The question to be answered is which of 16 crystals that contain nitrogen has an effective hole mass of 0.60 mₑ, within 0.05 mₑ. The effective hole mass is calculated for one candidate at a time with PBEsol in VASP 6.6.1. Earlier calculations provide the band gap for every candidate, as given in the following table.

```
candidate      structure  band gap (eV)
B8P3N5                Cm            1.0
Y5AlN6              P31m            1.6
YScAl4N6              Cm            2.5
CaCN2               R-3m            3.5
ScGa5N6             P3m1            2.0
YAl4N5              I4/m            2.3
LuSc3N4            P-43m            2.2
NaLi3H8N4             C2            2.6
Sc2AlGa3In2N8       C2/m            1.0
AlGaInN3            P2_1            1.7
BeGeN2             I-42d            3.1
GaB2PN2            I-4m2            0.8
Al2GaB3N6           P3m1            3.4
TaNb5N10              Cm            0.8
Ga7As2P3N2            Cm            0.4
YAlGaN3               Cc            2.3
```

Earlier results for crystals that contain nitrogen show a tendency for a larger band gap to go with a larger effective hole mass, and this tendency guides the search.

1. A first calculation is made for TaNb5N10, giving 0.54 mₑ.
2. Since the result falls short of the target, the next candidate should have a larger band gap. B8P3N5 is chosen (1.0 eV), and 0.32 mₑ is obtained.
3. For B8P3N5, the value departs from the target instead of approaching it, which shows that the band gap is not the only factor. The search goes on. As the result is too low, Y5AlN6 is taken next, its band gap of 1.6 eV being larger. The calculation gives 0.51 mₑ.
4. If the last two results are joined by a straight line, the target corresponds to a band gap of roughly 1.9 eV. Among those not yet calculated, ScGa5N6 (2.0 eV) is nearest, and the result is 0.56 mₑ.

This result is within the tolerance of the target, so the search among the crystals is complete.